Strain along [111] under uniaxial stress required for a chosen maximum zone-centre phonon frequency without LO shift in HfNiSn (half-Heusler)

Target: a maximum zone-centre phonon frequency without LO shift of 239.44 cm⁻¹ for HfNiSn (half-Heusler), to within 2.00 cm⁻¹, by varying the strain along [111] under uniaxial stress. Calculations were done with PET-MAD-S 1.6 in UPET. Only -4.5, -3, -1.5 and 0 % can be used as settings for the runs.

Starting at 0 %, we obtain 229.62 cm⁻¹. The opening run used the end setting and fell short. Only one side of the range is left to try, so the next run uses -3 %, giving 250.79 cm⁻¹.

From the last two runs, a linear estimate gives roughly -1.4 %. The run at -1.5 %, the closest available, yields 239.18 cm⁻¹. This is close enough to 239.44 cm⁻¹, and the search ends after three runs.